Target: a mean nearest-neighbour distance of 2.8220 Å for InSb (wurtzite), within 0.0006 Å. The setting to vary is the strain along [1-100] under uniaxial stress. All runs use PET-OMAD-S in UPET. Settings are fixed in advance. They are -1.5, -0.75, 0, +0.75 and +1.5 %, and runs are possible at these only.

A first calculation at -0.75 % gives 2.8140 Å. The value so far is too low. It is known that stretching a crystal usually moves its atoms apart. The next setting is therefore +0.75 %. It gives 2.8216 Å. That is close enough to 2.8220 Å. No further runs are needed.